Finding the right biaxial strain in the (0001) plane for a chosen minimum direct gap in AlAuO2 (P6_3/mmc)

At which biaxial strain in the (0001) plane does the minimum direct gap of AlAuO2 (P6_3/mmc) reach 2.871 eV, give or take 0.007 eV? Calculations with GLLB-SC in GPAW 26.7.0 can answer that. Before these calculations, the structures had been relaxed with PBEsol. The possible settings are -1, -0.5, 0, +0.5 and +1 %. Runs at other values are not an option.

We start at -0.5 % and get 2.762 eV.

Since the result falls short and one run says nothing about the direction, we try +0.5 %, which gives 2.837 eV.

Drawing a straight line through the last two results puts the target near +0.95 %. We take +1 %, the closest setting on offer, and get 2.875 eV.

That is close enough, and the search ends.